# Finding the biaxial strain in the (001) plane that gives SnSiO4 (Pmn2_1) the right volume per atom

The question is which biaxial strain in the (001) plane gives SnSiO4 (Pmn2_1) a volume per atom of 10.338 Å³, within a tolerance of 0.020 Å³. Each step is a calculation with PBE, carried out in VASP 6.6.1. Because runs can only be performed at -2.4, -1.2, 0, +1.2 and +2.4 %, the question comes down to choosing among these settings.

At 0 %, the opening run comes out at 10.234 Å³.

So far the result is too low. Physics offers a guide here: stretching a crystal usually gives it more volume. Following that hint, the next run uses +1.2 % and yields 10.352 Å³.

This result is close enough to the target of 10.338 Å³, and the search stops.